### Finding the biaxial strain in the (0001) plane that gives Ta3Nb5N8 (P3m1) a target density

Calculations with PBEsol in VASP are used to find at which biaxial strain in the (0001) plane the density of Ta3Nb5N8 (P3m1) comes to 11.207 g/cm³, within 0.020 g/cm³. The choice of setting is limited to -2.4, -1.6, -0.8 and 0 %.

We start at 0 %. The result is 10.910 g/cm³. So far the value is too low. We know that stretching a crystal usually lowers its density. The search therefore moves to −0.8 % and obtains 11.053 g/cm³. A linear estimate from the last two runs puts the target near −1.66 %. We run at −1.6 %, the closest setting, and get 11.198 g/cm³. The target is met within the tolerance, and the search is complete.